Which strain along [010] under uniaxial stress gives TiTaAl4 (Amm2) a mean nearest-neighbour distance of 2.7079 Å? We accept any result within 0.0008 Å. To find out, we run PBEsol calculations in the unnamed code. Keep in mind that only a few settings are available. They are -3, -2, -1 and 0 %.

We begin at -1 %. The first run gives 2.7026 Å.

The current value is too low. Here the physics helps, since stretching a crystal usually moves its atoms apart. The next setting is therefore 0 %. It gives 2.7083 Å.

This value lies within the tolerance. The search ends after two runs.